This section looks for a maximum atomic spin moment of 1.39 μB among 11 crystals of space group Cmmm, with a tolerance of 0.07 μB. Calculations use PBEsol in VASP and are done one by one. The mean nearest-neighbour distance of each candidate is known from earlier calculations:

| candidate | mean nearest-neighbour distance (Å) |
|---|---|
| Zr2InFeCo | 2.554 |
| La3Al2FeO9 | 2.034 |
| Al3FeNi4 | 2.449 |
| TaCrSe4 | 2.469 |
| FeNi2Pt | 2.560 |
| MnFePdPt | 2.601 |
| FeIr2Sn3 | 2.675 |
| Mn6AlGa | 2.535 |
| Mn3Zn4Ag | 2.604 |
| FeWMoB2 | 2.117 |
| Mn2Co2N | 1.881 |

The choice is guided by earlier results for crystals of space group Cmmm. In these, the maximum atomic spin moment is mostly larger where the mean nearest-neighbour distance is larger. A first calculation on Al3FeNi4 gives 2.56 μB. Too high. Next is La3Al2FeO9, whose mean nearest-neighbour distance is smaller at 2.034 Å. The result is 1.21 μB. A straight line through the last two results puts the target at a mean nearest-neighbour distance of about 2.089 Å. Of those left, FeWMoB2 is nearest, with 2.117 Å. It gives 1.53 μB. The search ends without a match. Based on the results so far and the search rule, the wanted crystal should have a mean nearest-neighbour distance between 2.034 Å and 2.117 Å. No untried candidate falls in that range. The closest result was for FeWMoB2, at 1.53 μB.